**Tuning the strain normal to the plane of TaVP2 (C2) by biaxial strain in the (001) plane**

We determine the biaxial strain in the (001) plane at which the strain normal to the plane of TaVP2 (C2) reaches -0.18 %, within 0.04 %, using PBEsol calculations in GPAW. Calculations are available only at -1, -0.5, +0.5 and +1 %.

At -1 %, the first calculation yields 0.42 %.

The value so far is too high. Since a crystal that is stretched in a plane usually gets thinner across it, the next run used -0.5 %, which gave 0.21 %.

From the last two runs, a linear estimate puts the target at about +0.43 %. The closest available setting is +0.5 %, which gives -0.20 %.

With this, the search for -0.18 % is complete after three runs.